Calculations with PBEsol in VASP 6.6.1 are used to find out which pressure brings the lattice parameter a of Be4TeO7 (F-43m) to 7.4678 Å, to within 0.0070 Å. Only a fixed set of settings is available for the runs, namely 0, 3, 6 and 12 GPa.

At 0 GPa, the first calculation gives 7.6047 Å. At this stage the value is too high. Since pressure usually shortens the lattice parameters, the search moved to 6 GPa, and the calculation there gave 7.5306 Å. A linear estimate from the last two runs gives about 11.1 GPa. The next run is therefore made at 12 GPa, the nearest available setting, and gives 7.4649 Å. Since this lies within the tolerance, no further runs are needed.